## Among crystals of three elements: which crystal has the band gap we need

Here we search 14 crystals of three elements for a band gap of 0.571 eV. The tolerance is 0.100 eV. We calculate one candidate after the other with r2SCAN+D4 in VASP. The crystal structures were relaxed beforehand with a different method, PBEsol. For each candidate we already know the mean atomic mass. The table lists it.

| candidate | structure | mean atomic mass (u) |
|---|---|---|
| MgZn3O4 | Amm2 | 36 |
| NaLiS2 | P6_3/mmc | 24 |
| LiBiS3 | R-3c | 62 |
| AlBiO3 | R-3c | 57 |
| In2SbN | P3m1 | 91 |
| NaLiTe2 | P6_3/mmc | 71 |
| GaInSb2 | R3m | 107 |
| InAgS2 | P-4m2 | 72 |
| Ga4BiSb3 | Pm | 107 |
| SrMg2N2 | P-3m1 | 33 |
| AlInO3 | R-3c | 38 |
| Cd4HgSe5 | R3m | 105 |
| Cd4Te3Se | P6_3mc | 114 |
| Zn3BeTe4 | P-43m | 89 |

To choose, we use what earlier results show for crystals of three elements. Those with a higher mean atomic mass mostly have a smaller band gap.

1. First up is SrMg2N2, with a band gap of 2.446 eV.
2. This is too high, so we go to a crystal with a higher mean atomic mass. That is In2SbN, with 91 u. Its result is 0.000 eV.
3. A straight line through the last two results puts the target at a mean atomic mass of about 77 u. Of the crystals left, InAgS2 comes nearest, at 72 u. It gives 0.598 eV.

That is close enough to 0.571 eV. This crystal is the one we wanted.